The search covers 14 films with (11-20) faces, with the goal of an ionisation energy of 6.52 eV within 0.07 eV. One candidate at a time is calculated with PBE, run in VASP 6.6.1. Before these calculations, all structures were relaxed with r2SCAN.

For each candidate, the band gap has been computed before. The following table lists these values.

```
candidate	crystal structure	film	band gap (eV)
Al2PN(11-20)	P3m1	3.5 Å	2.720
AlGaIn3Sb5(11-20)	R3m	4.5 Å	1.146
CdZnS2(11-20)	R3m	9.9 Å	1.904
Si3Ge2Sn(11-20)	P3m1	4.0 Å, H-capped	2.053
Zr2HfS6(11-20)	P-3m1	7.0 Å	1.099
CdSe(11-20)	wurtzite	4.3 Å	2.166
BaNa2S2(11-20)	P-3m1	13.6 Å	2.485
KClO3(11-20)	R3m	11.4 Å	5.380
MgCdSeS(11-20)	P3m1	6.3 Å	2.416
ScAlO3(11-20)	R3c	5.1 Å	3.562
InP(11-20)	wurtzite	8.3 Å	1.498
CaCd2P2(11-20)	P-3m1	4.3 Å	1.165
CdHClO(11-20)	P6_3mc	9.1 Å	2.928
GeSnTeSe(11-20)	R3m	6.3 Å	0.622
```

In earlier results for films with (11-20) faces, candidates with a larger band gap have mostly had a higher ionisation energy. This is used here to narrow the choice.

1. The first calculation, for GeSnTeSe(11-20), yields an ionisation energy of 4.79 eV.
2. Since the last result is too low, ScAlO3(11-20) is chosen next for its larger band gap of 3.562 eV. The calculation gives 6.39 eV.
3. As the result falls short of the target, we turn to a crystal with a larger band gap, namely KClO3(11-20) (5.380 eV), which yields 6.49 eV.

That value is close enough to the target of 6.52 eV, so this crystal is the one sought.